### Search among crystals that contain phosphorus for a target elastic constant C11

One candidate at a time, the elastic constant C11 of 9 crystals that contain phosphorus is calculated with SevenNet-l3i5 in SevenNet until one comes to 171.3 GPa, within 6.0 GPa. From earlier calculations, the volume per atom values are as follows.

```json
[
  {"candidate": "AlP (rock salt)", "volume per atom (Å³)": 15.9},
  {"candidate": "In2AsP (P-4m2)", "volume per atom (Å³)": 28.0},
  {"candidate": "Mn2Cu2AsP (P4mm)", "volume per atom (Å³)": 13.0},
  {"candidate": "Al2BiP (R-3m)", "volume per atom (Å³)": 21.4},
  {"candidate": "B5As4P (R3m)", "volume per atom (Å³)": 13.6},
  {"candidate": "Ba3CdP2O (P4/mmm)", "volume per atom (Å³)": 32.7},
  {"candidate": "Al3P3N8 (P-6)", "volume per atom (Å³)": 10.9},
  {"candidate": "GaBP2 (P3m1)", "volume per atom (Å³)": 15.9},
  {"candidate": "In3AgP2Te2 (P-4m2)", "volume per atom (Å³)": 30.5}
]
```

In earlier results for crystals that contain phosphorus, the elastic constant C11 is mostly lower when the volume per atom is larger. This is used to choose the next candidate.

Run 1 is In2AsP. Its elastic constant C11 is 88.0 GPa. To bring the value up, Al2BiP is taken next, with a smaller volume per atom of 21.4 Å³. It gives 100.6 GPa. This is too low, so the next candidate has a smaller volume per atom: Mn2Cu2AsP, with 13.0 Å³. It gives 139.2 GPa. The value is below the target, so Al3P3N8 comes next. Its volume per atom, 10.9 Å³, is smaller, and its result is 306.5 GPa. The search ended without a match. The wanted crystal should have a volume per atom between 10.9 Å³ and 13.0 Å³. None of the untried candidates lies in this interval. Closest: Mn2Cu2AsP, with 139.2 GPa.